**Density of LiF (rock salt) as a function of biaxial strain in the (001) plane**

We search for the biaxial strain in the (001) plane that brings the density of LiF (rock salt) to 2.721 g/cm³ within 0.005 g/cm³, using PBEsol in CP2K 2026.2. The available runs cover -1.6, -0.8, 0, +0.8 and +1.6 % and no settings in between.

We start at 0 % and obtain 2.665 g/cm³. The current result is too low, and stretching a crystal usually lowers its density. The search therefore tries -0.8 % next and obtains 2.693 g/cm³.

The linear estimate from the last two runs puts the target near -1.60 %. We run the closest setting, -1.6 %, and get 2.720 g/cm³. The result lies within the tolerance, which ends the search after three runs.

The table below gives the full sequence of runs, in the order in which we made them.

| strain (%) | density (g/cm³) |
|---|---|
| 0 | 2.665 |
| -0.8 | 2.693 |
| -1.6 | 2.720 |